# Searching among crystals of three elements for a given maximum zone-centre phonon frequency without LO shift

Which of 11 crystals of three elements reaches a maximum zone-centre phonon frequency without LO shift of 1197.4 cm⁻¹, within 20.0 cm⁻¹, is settled by calculation. With PBEsol in VASP 6.6.1, the candidates are treated one at a time.

Earlier calculations give the mean nearest-neighbour distance of every candidate. These values are collected in the following table.

| candidate | structure | mean nearest-neighbour distance (Å) |
|---|---|---|
| Zn4TeS3 | P3m1 | 2.35 |
| Pb2SeS | R-3m | 2.98 |
| SrAs2O6 | P-31m | 1.93 |
| Ca3Al2Si2 | Immm | 2.76 |
| YScAs2 | P4/mmm | 2.80 |
| NbGaFe2 | Heusler | 2.53 |
| Ga2Si2O7 | C2/m | 1.69 |
| AlRh2Mo | P4/mmm | 2.60 |
| WTeS | F-43m | 2.52 |
| KAuTe | P6_3/mmc | 3.01 |
| WGeTe8 | P422 | 2.84 |

For crystals of three elements, previous results indicate that the mean nearest-neighbour distance and the maximum zone-centre phonon frequency without LO shift tend to move in opposite directions, those with a larger mean nearest-neighbour distance mostly having a lower maximum zone-centre phonon frequency without LO shift. We use this to pick candidates.

The first candidate is KAuTe, whose maximum zone-centre phonon frequency without LO shift comes out as 129.4 cm⁻¹. Since the value is too low, the next candidate is Ga2Si2O7, with a smaller mean nearest-neighbour distance of 1.69 Å. Its result is 1197.3 cm⁻¹. Its result lies within the tolerance of the target, so this is the crystal sought, found after two runs.